The goal is a transverse strain of 0.382 % for Ti3CoPd2Ge3 (Amm2), with a tolerance of 0.070 %, and the setting we vary is the strain along [001] under uniaxial stress. Each run is a PBE calculation in CP2K. The set of possible runs is limited to -2, -1, +1 and +2 %.

So first we try -2 %. That gives 0.722 %.

The value so far is too high. We know that a crystal that is stretched in one direction usually shrinks across it, so the next setting should lie on the side that corrects this. That points to +1 %, which gives -0.345 %.

If we draw a straight line through the last two runs, it reaches the target at about -1.0 %. The nearest setting we can use is -1 %, and that gives 0.360 %.

This result is within the tolerance, which ends the search.